# Screening crystals of space group C2/m that contain gallium by formation energy

The aim was to find which of 9 crystals of space group C2/m that contain gallium had a formation energy of -0.2610 eV/atom, within 0.0600 eV/atom. The formation energy was calculated for one candidate at a time with PBE in CP2K.

The table below records the mean nearest-neighbour distance of each candidate, taken from earlier calculations.

```
candidate,mean nearest-neighbour distance (Å)
TaGa6W,2.70
HfGa6W,2.70
NbVGa6,2.66
Sc3GaN4,2.21
AlGa4N5,2.10
CaGa4,2.70
YGaInN3,2.21
Sc5GaN6,2.23
LuGaAg2O4,2.09
```

The choice of candidates followed a trend seen in earlier results for crystals of space group C2/m that contain gallium: where the mean nearest-neighbour distance was larger, the formation energy was mostly higher as well. The search began with HfGa6W, which gave -0.1288 eV/atom. Since the value exceeded the target, NbVGa6 was chosen for its smaller mean nearest-neighbour distance of 2.66 Å. Its result was -0.2225 eV/atom. Target met by NbVGa6: -0.2225 eV/atom, after two runs.